The question is at which biaxial strain in the (001) plane the band gap of SiO2 (rutile) reaches 4.847 eV, to within 0.040 eV. Calculations with CP2K 2026.2 at the PBE+D3(BJ) level are used to answer it. Calculations are, however, available only at -2.4, -1.2, 0, +1.2 and +2.4 %, so the answer must be drawn from these settings alone.

Starting at +1.2 %, one obtains 5.016 eV. To learn how the value responds, a second calculation is carried out at 0 %, the first having come out too high. It yields 5.202 eV. Drawing a straight line through the two most recent results, one expects the target at roughly +2.3 %. At +2.4 %, the nearest available setting, the value is 4.855 eV. The target of 4.847 eV is thereby met to within the tolerance, and the search stops here.

The calculations just described are summarised, run by run and in the order performed, in the following table.

| strain (%) | band gap (eV) |
|---|---|
| 1.2 | 5.016 |
| 0 | 5.202 |
| 2.4 | 4.855 |